The question is which of 11 crystals that contain mercury has a mean nearest-neighbour distance of 2.15 Å, within 0.02 Å. The mean nearest-neighbour distance is calculated with CHGNet 0.3.0 in the chgnet package, for one candidate at a time.

The candidates and their known values of mean atomic mass are shown below.

```
candidate	structure	mean atomic mass (u)
HgS	wurtzite	116.33
Cu2HgSnS4	I-4	71.83
AlHgO2	R-3m	64.89
Cd5HgTe3Se3	Cm	115.20
Hg3WPb3Sb2O14	P321	81.51
HgF2	fluorite	79.53
Ti3Hg	Pm-3n	86.05
Cd4HgSe5	I-4m2	104.51
RbHgF3	cubic perovskite	68.61
TiHgSbN	P3m1	96.06
HgZnTe2	R-3m	130.29
```

The choice is guided by earlier results. For crystals that contain mercury, those with a higher mean atomic mass mostly show a larger mean nearest-neighbour distance. Ti3Hg is the first candidate. Its mean nearest-neighbour distance is 2.69 Å. This lies above the target. A crystal with a lower mean atomic mass is tried next: AlHgO2, at 64.89 u. The result is 2.16 Å. This crystal fits. Two runs were made in all.